Finding the biaxial strain in the (11-20) plane that gives CaClF (P6_3/mmc) a chosen volume per atom

Let's find the biaxial strain in the (11-20) plane at which the volume per atom of CaClF (P6_3/mmc) hits 18.049 Å³, within 0.030 Å³. We use UPET with PET-OMAD-S for each run. The list of possible settings is short: -1, 0, +1 and +2 %. Nothing outside that list can be run.

A first run at 0 % gives 17.704 Å³. The value so far is too low. We know that stretching a crystal usually gives it more volume, so the next setting should be on the side this points to. That is +1 %, and it gives 17.897 Å³. From the last two runs, a linear estimate says about +1.8 %. We go to +2 %, as close as we can get, and the result is 18.048 Å³. That is within the tolerance of the target, so the search ends here.